Which of the 11 point defects in crystals that contain aluminium has a defect formation energy of 2.07 eV? A result within 0.20 eV is accepted, and the defect formation energy is obtained for each candidate separately from SevenNet-l3i5 calculations in SevenNet.

The following values of the outward shift of the neighbours are available from earlier calculations.

| candidate | crystal structure | defect | mean outward shift of neighbours (Å) |
|---|---|---|---|
| ScAlO3 | R32 | Al vacancy, cell of 39 atoms | 0.3 |
| AlGa4InSb6 | R3 | Sb vacancy (next to 4 Ga), cell of 23 atoms | −0.2 |
| Al2GaInP4 | R3m | P-on-Ga antisite, cell of 32 atoms | 0.0 |
| Al4C3 | R-3m | Al-on-C antisite (6-fold site), −1.5% biaxial strain in the (0001) plane, cell of 28 atoms | 0.3 |
| AlCu3 | Fm-3m | Cu vacancy (next to 4 Al and 4 Cu), cell of 31 atoms | −0.1 |
| Al4SiO8 | C2/m | O vacancy (next to 3 Al), cell of 25 atoms | −0.1 |
| Al2InP3 | Pmm2 | P vacancy (site 3 of 4), cell of 23 atoms | −0.1 |
| Sc2AlInO6 | R3 | O vacancy (site 1 of 2), cell of 39 atoms | 0.1 |
| AlIn2P3 | P3m1 | In vacancy (site 2 of 2), cell of 23 atoms | −0.2 |
| AlInCuO4 | R3m | O vacancy (next to 1 Cu and 3 In), cell of 27 atoms | 0.0 |
| AlGa3In2Sb6 | Cm | In vacancy (site 2 of 2), cell of 23 atoms | −0.3 |

Among point defects in crystals that contain aluminium, a larger outward shift of the neighbours has mostly been found to go with a higher defect formation energy. The choice of candidates is guided accordingly.

The P vacancy in Al2InP3 is calculated first. The result is 3.32 eV. The value lies above the target. A candidate with a smaller outward shift of the neighbours is therefore needed, and the Sb vacancy in AlGa4InSb6, with −0.2 Å, is calculated, giving 2.15 eV. The crystal sought has thus been found, after two runs.